This page tracks a search through 17 crystals that contain scandium for a minimum direct gap of 3.83 eV within 0.10 eV, with each candidate calculated separately in VASP at the r2SCAN level.

From previous calculations we already know the mean nearest-neighbour distance of each candidate. These values are listed here.

| candidate | structure | mean nearest-neighbour distance (Å) |
|---|---|---|
| ScGa2InN4 | P2/m | 2.1613 |
| YSc2InN4 | P2/m | 2.2927 |
| LuY2ScO6 | I-42m | 2.1965 |
| ScIn2N3 | Cmc2_1 | 2.1234 |
| YSc5N6 | P-3m1 | 2.2807 |
| ScAl2GaN4 | P-42m | 1.9381 |
| ScAl3N4 | P-43m | 1.9330 |
| Sc2CdS4 | spinel | 2.5461 |
| Sc3Al2GaN6 | Pmm2 | 2.1012 |
| ScGa2N3 | P3m1 | 1.9740 |
| Y2ScAlN4 | P4mm | 2.1217 |
| ScAlGaInAs4 | Pm | 2.5124 |
| ScGaIn2N4 | C2/m | 2.2177 |
| Ca2ScNbO6 | P4/mmm | 2.1066 |
| NaScSn2O6 | P4/mmm | 2.1448 |
| SrLaScO4 | I4mm | 2.1529 |
| YScIn2N4 | P3m1 | 2.1533 |

For crystals that contain scandium, earlier results suggest that the mean nearest-neighbour distance and the minimum direct gap mostly move in opposite directions, so those with a larger mean nearest-neighbour distance tend to have a smaller minimum direct gap. This guides the choice.

1. For YSc5N6, the first candidate, the calculation yields 1.20 eV.
2. Below target. The next choice is ScAl2GaN4, with a smaller mean nearest-neighbour distance of 1.9381 Å. Its result is 3.89 eV.

This is the crystal we were looking for, so the search ends here, after two runs.